### Setting the transverse speed of sound of MgO (rock salt) by variation of share of Mg replaced by Zn

Target: transverse speed of sound of MgO (rock salt) equal to 5.1 km/s, within 0.1 km/s. The share of Mg replaced by Zn needed is found from PET-OMAD-S calculations in UPET 0.3.1. No settings other than 0, 25, 50, 75 and 100 % can be run.

At 100 %, 3.2 km/s is obtained. The first run was made at an end of the available range and gave a value that was too low, so only settings on one side remain. 50 % was run next and gave 4.4 km/s.

By a straight line through the two latest results, the target lies at about 21 %. The run at 25 %, nearest to it, gives 5.1 km/s. This is within the tolerance, and the search ends.

All runs described above are listed below in the order in which they were carried out.

| share replaced (%) | transverse speed of sound (km/s) |
|---|---|
| 100 | 3.2 |
| 50 | 4.4 |
| 25 | 5.1 |